I have 9 crystals of space group P3m1 to choose from and want one with a minimum optical phonon frequency of 130 cm⁻¹, within 4 cm⁻¹. The minimum optical phonon frequency is calculated with LDA in SIESTA 5.4.2, candidate by candidate. The mean atomic mass of each candidate is already known and is listed below.

| candidate | mean atomic mass (u) |
|---|---|
| SnSeS | 77 |
| MgZnAsI | 73 |
| InCuSe2 | 84 |
| ZnCdO2 | 52 |
| AlSiPS | 30 |
| MgZnSbI | 85 |
| MgZnPI | 62 |
| Zn2TeSe | 84 |
| Mg2ZnAsP | 44 |

Earlier results on crystals of space group P3m1 link a higher mean atomic mass to a lower minimum optical phonon frequency in most cases, and I rely on that when picking candidates.

The first candidate is InCuSe2. Its minimum optical phonon frequency comes out as 33 cm⁻¹. Since the value is too low, I choose a crystal with a lower mean atomic mass, namely Mg2ZnAsP at 44 u. Its result is 128 cm⁻¹. This is the crystal I was looking for, so the search ends here.